**Matching a target density within crystals of space group P3m1**

This search covers 10 crystals of space group P3m1. The target density is 3.1 g/cm³, within 0.2 g/cm³. Candidates are calculated one after the other with PBE in VASP. The table gives the known mean atomic mass of each candidate.

| candidate | mean atomic mass (u) |
|---|---|
| Al2InN3 | 35.1 |
| Sc2GaN3 | 33.6 |
| InH2F3 | 29.0 |
| LuAg3O3 | 78.1 |
| CrAl2N3 | 24.7 |
| Al3BN2 | 20.0 |
| Zn2O | 48.9 |
| PtSO | 81.0 |
| Ga3InN4 | 47.5 |
| MgRe | 105.3 |

The choice uses a trend seen before in crystals of space group P3m1. Crystals of this kind with a higher mean atomic mass mostly have a higher density. Start with Ga3InN4. The run gives 6.2 g/cm³. The result is too high. Next is a crystal with a lower mean atomic mass: Al3BN2, with 20.0 u. It gives 2.8 g/cm³. A straight line through the last two results puts the target at a mean atomic mass of about 22.4 u. Of the candidates left, CrAl2N3 comes nearest with 24.7 u, and it gives 3.8 g/cm³. Status after three runs: no crystal found. The wanted mean atomic mass lies between 20.0 u and 24.7 u, according to the data and the search rule. No candidate left to try has a mean atomic mass in this window. The closest result came from Al3BN2 (2.8 g/cm³).